Out of 10 crystals that contain copper, one with a band gap of 2.95 eV is sought, within 0.05 eV. Each candidate is calculated in turn with G0W0@PBE in VASP. The structures come from an earlier relaxation with PBEsol. The mean atomic mass of every candidate is known beforehand:

```
candidate	mean atomic mass (u)
TaCu3Se3S (R3m)	80.07
CuI (zinc blende)	95.22
ScAlCu2O4 (P-3m1)	32.88
NaCu3O2 (R-3m)	40.94
LaCuC2O6 (R-3)	32.25
YGaCu2O4 (P-3m1)	43.71
GaInCu2O4 (P2/m)	46.95
BaCu2S2 (I4/mmm)	65.71
Cu2S (Pn-3m)	53.05
CuCl (wurtzite)	49.50
```

In crystals that contain copper, as earlier results show, the band gap mostly falls as the mean atomic mass rises: a higher mean atomic mass goes with a smaller band gap. This guides the search.

First comes GaInCu2O4, with a band gap of 1.71 eV.

The value lies below the target, so the next candidate needs a lower mean atomic mass. LaCuC2O6, with 32.25 u, gives 2.93 eV.

That settles it: this is the crystal that was looked for.